### Finding the biaxial strain in the (0001) plane that gives YB2 (P6/mmm) a target volume per atom

Goal: a volume per atom of 11.954 Å³ for YB2 (P6/mmm), within 0.020 Å³, by varying the biaxial strain in the (0001) plane. All runs use PBEsol in VASP. Runs are possible only at 0, +0.8, +1.6 and +2.4 %.

Starting at 0 %, the result is 11.820 Å³. The value is too low, and stretching a crystal usually gives it more volume. The next setting is therefore +1.6 %, with a result of 12.117 Å³. From a straight line through the last two results, the target lies near +0.72 %. At +0.8 %, the closest available setting, the result is 11.967 Å³. With this result inside the tolerance, the search for 11.954 Å³ is complete.

All runs from the steps above are collected here in the order of execution.

| strain (%) | volume per atom (Å³) |
|---|---|
| 0 | 11.820 |
| 1.6 | 12.117 |
| 0.8 | 11.967 |